At which biaxial strain in its plane does the electron affinity of Ge2Bi3SbTe8 (single layer) come to 4.07 eV? The tolerance is 0.05 eV. Runs are done with HSE06@PBE in GPAW. Structures come from an earlier relaxation with PBEsol. Calculations can be done for -3, -1.5, 0, +1.5 and +3 % and for no other settings.

At 0 %, the first calculation gives 3.92 eV.

The value lies below the target. A second run at +3 % should show the direction. It gives 4.39 eV.

Drawing a straight line through the two latest runs points to about +1.0 %. So the next run is at +1.5 %, which gives 4.16 eV.

The search ends without a match. Settings 0 % and +1.5 % bracket the target of 4.07 eV. Neither is close enough. +1.5 % comes closest, with 4.16 eV. Interpolating between the two gives about +0.9 %.